Goal: find the biaxial strain in the (001) plane at which the minimum direct gap of GaAlN2 (P-4m2) reaches 2.77 eV, within 0.01 eV. Calculations with PBEsol in VASP answer this. We can run at 0, +0.8, +1.6 and +2.4 %, nothing in between.

Starting at 0 %: 2.80 eV.

First run at an end of the range: too high. Remaining settings all lie on one side, and +1.6 % is next, with 2.74 eV.

A straight line through the last two runs reaches the target at about +0.80 %. The nearest available setting is +0.8 %, which gives 2.77 eV.

Close enough to 2.77 eV, and the search stops here.

Table of these runs, chronological:

```
strain (%)  minimum direct gap (eV)
0                              2.80
1.6                            2.74
0.8                            2.77
```